We want to find, among 13 crystals of two elements, one with a density of 4.82 g/cm³ (within 0.40 g/cm³). Each candidate is calculated in turn using PBE in VASP.

For each candidate, the known mean atomic mass is given in the following table.

```
candidate    structure  mean atomic mass (u)
Zr3C2              R3m                  59.5
SiO2            P6_422                  20.0
WN            wurtzite                  98.9
NiCu4             C2/m                  62.6
Fe4C             P-43m                  47.1
Pt2B          P6_3/mmc                 133.7
In3Sn           I4/mmm                 115.8
InBi          wurtzite                 161.9
ScIr2      cubic Laves                 143.1
In5Bi             R-3m                 130.5
FeS2              Pa-3                  40.0
Al2Sn        CdI2 type                  57.6
NdO        zinc blende                  80.1
```

In crystals of two elements, the mean atomic mass and density have tended to move together in earlier results: a higher mean atomic mass mostly means a higher density. That guides the search.

1. The first candidate, NdO, gives 6.61 g/cm³.
2. The value is above the target. A crystal with a lower mean atomic mass is needed, so I took NiCu4 (mean atomic mass of 62.6 u), and it gives 8.87 g/cm³.
3. With NiCu4 the value went the wrong way, contrary to the expected trend. The mean atomic mass clearly does not determine everything. Since the result is too high, I moved to a crystal with a lower mean atomic mass, namely SiO2 (20.0 u), which gives 2.37 g/cm³.
4. The linear estimate from the last two results is a mean atomic mass of roughly 36.1 u. FeS2, with 40.0 u, is the closest of those left, and its result is 5.05 g/cm³.

With this result the crystal counts as a match for 4.82 g/cm³, and no further candidates need to be checked.